This search aimed to find the biaxial strain in the (0001) plane that brings the volume per atom of HfSn2S6 (P-3m1) to 22.22 Å³, within 0.05 Å³. All runs used PBE+D3(BJ) in VASP. Calculations could be set up at -3, -2, -1 and 0 % and at no other settings.

The first run, at -3 %, gave 21.27 Å³. Because stretching a crystal usually gives it more volume and the last result was too low, the next setting followed directly: -2 %. Its run gave 21.59 Å³. From a linear estimate through the last two runs, the target lay at about 0.0 %. We ran the nearest available setting, 0 %, and got 22.20 Å³. This was within the tolerance, so the search ended after three runs.